### Finding a crystal with a chosen volume per atom among crystals that contain mercury

The task is to find, among 8 crystals that contain mercury, one with a volume per atom of 26.4 Å³ (within 0.6 Å³). Candidates are calculated one by one using PET-OMat-S+D3(BJ) in UPET.

For guidance, here is the known mean atomic mass of each candidate.

\begin{tabular}{lr}
\hline
candidate & mean atomic mass (u) \\
\hline
Zn4Be2Cd3Hg3S12 (Cm) & 66.80 \\
MgCd6Hg5Te6S6 (P31m) & 110.82 \\
Hg4TeSe2S (P-42m) & 140.00 \\
HgBr2 (Cmc2\_1) & 120.13 \\
Be2CdHgS4 (P3m1) & 57.41 \\
Hg2BrN (R3m) & 123.77 \\
ZnHgF4 (I4\_1/amd) & 56.99 \\
Hg3SO6 (P3\_121) & 72.98 \\
\hline
\end{tabular}

The choice is guided by earlier results for crystals that contain mercury. There, crystals with a higher mean atomic mass mostly had a larger volume per atom. Candidate one is HgBr2, which gives 32.5 Å³. Since the result is too high, we turn to Hg3SO6, which has a lower mean atomic mass (72.98 u). It gives 15.1 Å³. Drawing a straight line through the last two results, the target should lie near a mean atomic mass of 103.60 u. The closest remaining candidate is MgCd6Hg5Te6S6 (110.82 u), which gave 29.8 Å³. After three runs, nothing fits. Judging from the results and the search rule, the mean atomic mass we need should lie between 72.98 u and 110.82 u, and no candidate left to try has a value there. Nearest was MgCd6Hg5Te6S6, with 29.8 Å³.